Which of 13 point defects in crystals that contain arsenic has a change in volume per atom of 1.648 %, within 0.100 %? The change in volume per atom is calculated for one candidate at a time, with PBE in GPAW.

For each candidate, earlier calculations provide the distance to the site's neighbours. These values are given in the table.

```
candidate,crystal structure,defect,mean distance to neighbours (Å)
In6SbAs4P,R3,"Si-doped, cell of 24 atoms",2.595
Al5GaAs6,Cm,"Si-doped, cell of 36 atoms",2.436
AlGa2As3,I-4m2,"Mg-doped, cell of 30 atoms",2.586
AlGa4As5,R3m,"Sn-doped, cell of 30 atoms",2.673
Al2In2AsP3,R3m,"Zn-doped, cell of 32 atoms",2.454
RuAs2,Pnnm,"Rh-doped, cell of 24 atoms",2.503
Ga3Sb2As,P3m1,"Se-doped, cell of 24 atoms",2.664
AlGaInAs3,P3m1,"B-doped, cell of 24 atoms",2.221
Ga2In4SbAs5,P3m1,20% Si,2.570
AlIn2AsP2,P3m1,"Si-doped, cell of 24 atoms",2.503
BeSnAs2,R3m,"Sb-doped, cell of 28 atoms",2.676
NaMnAs,P4/nmm,"Zn-doped, cell of 24 atoms",2.585
Al3SbAs2,I-4m2,"Sn-doped, cell of 30 atoms",2.638
```

Among point defects in crystals that contain arsenic, a larger distance to the site's neighbours mostly goes with a larger change in volume per atom. This follows from earlier results and guides the search.

1. The first candidate is Mg-doped AlGa2As3. Its change in volume per atom comes out at 0.990 %.
2. Too low. A crystal with a larger distance to the site's neighbours is next. Se-doped Ga3Sb2As has 2.664 Å and gives 1.591 %.

This is the crystal we were looking for. No more candidates are needed.